The aim is to find the biaxial strain in the (0001) plane at which the effective hole mass of BiFeO3 (R3c) reaches 3.0 mₑ, within 0.1 mₑ. This is determined by calculations with WC in GPAW. The crystal structures used here had previously been relaxed with PBEsol. No settings other than 0, +1.2, +2.4 and +3.6 % are accessible in the calculations.

At 0 %, the first calculation yielded 2.7 mₑ. A value that was too low was obtained with the first run, which used an extreme setting. Settings on one side only are left to be tried. +1.2 % was run next and yielded 3.0 mₑ. This is within the tolerance of the target, and the search was ended after two runs.